Here is the question. Which of these 12 crystals of three elements has an effective hole mass of 0.80 mₑ, within 0.02 mₑ? We calculate the effective hole mass one candidate at a time, with optB88-vdW in VASP.

First, the known values. Earlier calculations give each candidate's minimum direct gap, as listed here.

| candidate | minimum direct gap (eV) |
|---|---|
| MgTiO3 (R3c) | 3.493 |
| InBN2 (R3m) | 0.812 |
| BiSeS (C2/m) | 0.896 |
| Zn4TeSe3 (P-43m) | 0.863 |
| WSeS (P6_3mc) | 1.604 |
| HfPtSi (half-Heusler) | 2.095 |
| Mg4TeSe3 (P-43m) | 2.128 |
| GeSb2Te4 (R-3m) | 0.336 |
| YGaN2 (R-3m) | 1.759 |
| ScInN2 (R-3m) | 2.362 |
| YAlO3 (cubic perovskite) | 3.523 |
| PbTiO3 (P4mm) | 2.377 |

Earlier results give us a hint for crystals of three elements. Those with a larger minimum direct gap mostly have a larger effective hole mass as well. We let this guide the choice. Take MgTiO3 first. It gives 1.96 mₑ. The value is above the target. Next comes a crystal with a smaller minimum direct gap: BiSeS, at 0.896 eV. Its result is 0.45 mₑ. Draw a straight line through the last two results. It puts the target at a minimum direct gap of about 1.498 eV. Of the crystals left, WSeS comes nearest, at 1.604 eV. It gives 0.80 mₑ. This meets 0.80 mₑ within the tolerance. So the search has found its crystal.